At which share of Ge replaced by Si does the lattice parameter c of Ge3N4 (P6_3/m) reach 2.923 Å, within 0.009 Å? We answer this with PBE calculations in Quantum ESPRESSO 7.5. Keep in mind that runs are possible only at 0, 33.3, 66.7, 83.3 and 100 %.

Our first calculation is at 33.3 %. It gives 3.047 Å. The value is above the target, but one run does not show the direction. So we try 83.3 %, which gives 2.957 Å. Right direction, not yet far enough. Going on to 100 % gives 2.927 Å. This is close enough to 2.923 Å, so the search is complete after three runs.

The following table summarises the runs discussed so far, from first to last.

| share replaced (%) | c (Å) |
|---|---|
| 33.3 | 3.047 |
| 83.3 | 2.957 |
| 100 | 2.927 |